The question considered here is which biaxial strain in the (0001) plane gives InBSbN (P3m1) a volume per atom of 16.79 Å³, to within 0.05 Å³. It is answered with PBEsol calculations carried out in VASP. The set of settings at which calculations were possible is limited to -1.2, 0, +1.2 and +2.4 %.

The search begins at 0 %, where the value obtained is 17.15 Å³.

At this stage the result is too high. It is known that stretching a crystal usually gives it more volume, and the search therefore moves to -1.2 %. This setting gives 16.82 Å³.

Since this agrees with the target of 16.79 Å³ to within the tolerance, the search concludes after two runs.